Calculations with PBE in VASP locate the biaxial strain in its plane at which the ionisation energy of BiSbSe3 (single layer) comes to 5.797 eV, accepting a deviation of 0.010 eV. We compute this quantity only at -2, -1, 0, +1 and +2 %.

A first calculation at 0 % gives 5.690 eV. The value falls short of the target. Since one run does not reveal the direction, we calculate a second point at −2 % and obtain 5.550 eV. The last step goes the wrong way, so we move to +1 %, on the other side, which gives 5.750 eV. The straight line through the two most recent points crosses the target at roughly +1.7 %. Running at +2 %, as close as the settings allow, gives 5.800 eV. This result lies within the tolerance, and the search ends.